To find which of 12 crystals of four elements reaches a formation energy of −0.420 eV/atom within 0.100 eV/atom, calculations with LDA in VASP 6.6.1 are made candidate by candidate. For each candidate, earlier calculations give the mean nearest-neighbour distance shown in the table.

<table>
<tr><th>candidate</th><th>structure</th><th>mean nearest-neighbour distance (Å)</th></tr>
<tr><td>TiSi8SnC10</td><td>Pm</td><td>1.8927</td></tr>
<tr><td>LaAgSO</td><td>P3m1</td><td>2.3746</td></tr>
<tr><td>Ba2LaFe3O9</td><td>P-3m1</td><td>2.0670</td></tr>
<tr><td>ZrHfW2O10</td><td>P1</td><td>1.8570</td></tr>
<tr><td>Ag2BiPO6</td><td>R3</td><td>1.8732</td></tr>
<tr><td>ZrHfTaN3</td><td>P3m1</td><td>2.2066</td></tr>
<tr><td>LiCdAu2Pd4</td><td>Pmmm</td><td>2.7155</td></tr>
<tr><td>Al2In2As3N</td><td>R3m</td><td>2.3369</td></tr>
<tr><td>Ge2Sb2Se3S2</td><td>Cm</td><td>2.5888</td></tr>
<tr><td>Li2TaNbO6</td><td>C2/m</td><td>1.9675</td></tr>
<tr><td>Na2Hg2TeC</td><td>P-6m2</td><td>2.7412</td></tr>
<tr><td>AlGaIn2Se6</td><td>P-6m2</td><td>2.5461</td></tr>
</table>

Earlier results for crystals of four elements show that those with a larger mean nearest-neighbour distance mostly have a higher formation energy, which guides the choice among these candidates.

For ZrHfW2O10, the first candidate, the result is −3.009 eV/atom. That is too low, so a crystal with a larger mean nearest-neighbour distance comes next: Ge2Sb2Se3S2, whose mean nearest-neighbour distance is 2.5888 Å. It gives −0.245 eV/atom. By a linear estimate from the last two results, the target corresponds to a mean nearest-neighbour distance of about 2.5425 Å. The closest remaining candidate, AlGaIn2Se6 at 2.5461 Å, gives −0.460 eV/atom. This ends the search: AlGaIn2Se6 gives −0.460 eV/atom, after three runs.